Question: at which share of As replaced by P does the mean nearest-neighbour distance of GaInAs2 (P-4m2) reach 2.4268 Å, within 0.0050 Å? Answered by calculations with PBEsol in VASP 6.6.1. Restriction: the setting is limited to 0, 25, 50, 75 and 100 %.

Run 1 (0 %): 2.5138 Å. Since the first run already sat at an end of the range and came out too high, every remaining candidate lies on one side of it. Next: 25 %. Result: 2.4595 Å.

By a straight line through the last two points, the target lies at about 40 %. Next run at 50 %, the nearest possible setting, gives 2.4437 Å. The linear estimate is about 77 %, and the nearest setting available is 75 %. It gives 2.4277 Å. This is close enough to the target, and the search ends here after four runs.